Using VASP at the r2SCAN+D4 level, we looked for a crystal among 8 crystals that contain aluminium whose Young's modulus is 84 GPa, within 6 GPa, one calculation at a time. Previous calculations provide the mean nearest-neighbour distance for every candidate, listed below.

\begin{tabular}{lr}
\hline
candidate & mean nearest-neighbour distance (Å) \\
\hline
AlP (zinc blende) & 2.36 \\
Al2Au (antifluorite) & 2.59 \\
AlGaIn2As2P2 (Pmm2) & 2.45 \\
AlB2AsP2 (I-4m2) & 2.08 \\
GaAlSb2 (P3m1) & 2.65 \\
AlGaIn2As4 (Pmm2) & 2.51 \\
GaAlAs2 (P3m1) & 2.44 \\
AlN (zinc blende) & 1.89 \\
\hline
\end{tabular}

Going by earlier results for crystals that contain aluminium, candidates with a larger mean nearest-neighbour distance should mostly have a lower Young's modulus, so the choice is made on that basis.

For AlB2AsP2, the first candidate, the Young's modulus is 234 GPa. The value is too high, so the next candidate, AlGaIn2As4, has a larger mean nearest-neighbour distance (2.51 Å). It yields 93 GPa. From the last two runs, a linear estimate points to a mean nearest-neighbour distance of about 2.54 Å. Al2Au, with 2.59 Å, is closest among the rest and yields 123 GPa. For Al2Au the value went the wrong way despite the rule of thumb, which shows that the mean nearest-neighbour distance does not decide everything. We carried on. Since the value is too high, a candidate with a larger mean nearest-neighbour distance is chosen. GaAlSb2 (2.65 Å) gives 82 GPa. The search ends with GaAlSb2, which gives 82 GPa, after four runs in all.